### Looking through crystals that contain selenium for a given effective hole mass

Which of 11 crystals that contain selenium has an effective hole mass of 0.524 mₑ, within 0.040 mₑ? We calculate the effective hole mass for one candidate at a time with SCAN in VASP. Before these calculations, the structures were relaxed with a different method, PBE. Earlier calculations provide the band gap of every candidate. We collect them in the following table.

| candidate | structure | band gap (eV) |
|---|---|---|
| Zn5CdSeS5 | P3m1 | 1.65 |
| NaLiSe | half-Heusler | 3.08 |
| Mg6ZnSnSe8 | C2/m | 0.58 |
| Ge4Te3Se | R3m | 0.38 |
| Ag2SeBr6 | Fm-3m | 1.37 |
| BeCd2HgSe4 | Pm | 0.74 |
| CrAgSeS | R3m | 0.97 |
| GeSn2Te2Se | P3m1 | 0.41 |
| Ge4TeSe3 | R3m | 0.39 |
| KSbSe2 | P2/c | 1.28 |
| Mg4TeSe3 | P-43m | 2.62 |

Within crystals that contain selenium, earlier results show the band gaps and effective hole masses mostly rising together, with a larger band gap usually meaning a larger effective hole mass. This is what guides our choice.

The first candidate is BeCd2HgSe4, and its effective hole mass comes out as 0.216 mₑ.

The value is too low. KSbSe2 has a larger band gap, namely 1.28 eV, so it comes next, giving 1.376 mₑ.

Drawing a straight line through the last two points, we expect the target at a band gap of roughly 0.88 eV. CrAgSeS, with 0.97 eV, is nearest among those left. Its result is 0.530 mₑ.

With this result inside the tolerance, the search has found its crystal after three runs.